Exercise: at which share of Ga replaced by In does the band gap of ScAl2Ga3N6 (Cm) reach 2.405 eV, within 0.080 eV? We answer this with calculations using r2SCAN in VASP. The allowed settings are 0, 33.3, 66.7 and 100 %. We cannot run a calculation at any other setting.

First, a run at 100 %. This gives 1.672 eV. Since the first run sits at the end of the range and gives a value that is too low, only one direction is open. We try 66.7 %. This gives 2.024 eV. The last two runs define a straight line. On it, the target lies at roughly 31 %. The closest setting we can use is 33.3 %, which gives 2.447 eV. This is within the tolerance, so the search ends.